Among 13 crystals that contain molybdenum, the workflow seeks one with a density within 0.20 g/cm³ of 8.67 g/cm³, calculating the density with PBE in VASP for one candidate at a time. The mean atomic mass of each candidate is already known:

```
candidate   structure  mean atomic mass (u)
WMo3N2           Imm2                    83
Ti4Mo2CN        P-3m1                    51
VMoAs2          P-6m2                    74
W4Mo           I4/mmm                   166
ZrNb3Mo2N6       P3m1                    54
ReWMoO9          P2/m                    51
WMoO4            P2/c                    57
HfMoCN            R3m                    75
Ti4Mo2BN        P-3m1                    51
Al2CuMo2         I4mm                    62
TaW2MoSi8        P2/m                    72
NbMo             Cmmm                    94
ZrHfMo4N6          R3                    61
```

In earlier results on crystals that contain molybdenum, mean atomic masses and densities mostly rise together, a higher mean atomic mass going with a higher density. The search relies on this.

The search starts with ZrNb3Mo2N6, whose density comes out as 8.23 g/cm³.

To raise the result, WMoO4 is tried, with a higher mean atomic mass of 57 u. It gives 8.55 g/cm³.

This crystal is the one sought, and the search ends.